This brief seeks the biaxial strain in the plane normal to [001] that brings the band gap of BeTe (zinc blende) to 2.16 eV within 0.02 eV, using r2SCAN in the unnamed code. The choice of setting is confined to 0, +0.5, +1, +1.5, +2, +2.5 and +3 %.

A first run at 0 % yields 2.37 eV.

The first run used a setting at one end of the available range, and its value was too high. Only settings on one side therefore remain, and the next is +0.5 %, which gives 2.32 eV.

The straight line through the two most recent runs meets the target at about +2.10 %. At +2 %, the nearest setting, the result is 2.16 eV.

This is within the tolerance, so the search ends.

The complete set of runs, listed in the order performed, is as follows.

```json
[
  {"strain (%)": 0, "band gap (eV)": 2.37},
  {"strain (%)": 0.5, "band gap (eV)": 2.32},
  {"strain (%)": 2, "band gap (eV)": 2.16}
]
```